**The share of Cs replaced by K at which CsCl (CsCl type) reaches the wanted longitudinal speed of sound**

The question was at which share of Cs replaced by K the longitudinal speed of sound of CsCl (CsCl type) reaches 3.9 km/s, to within 0.1 km/s. I've tried to answer it with LDA calculations in VASP 6.6.1. The calculations can only be run at 0, 25, 50, 75 and 100 %.

To begin with I did a run at 0 % and got 3.1 km/s.
The opening run took the setting at one limit of the range and fell short. Every remaining candidate therefore lay on one side, and 25 % came next, giving 3.3 km/s.
The last step helped but fell short, so the next run went further, to 50 %. The result was 3.6 km/s.
Drawing a straight line through the last two results gives about 75 % for the target. The closest setting I could use was 75 %, and there the result was 3.9 km/s.
That falls within the tolerance, so no further runs were needed.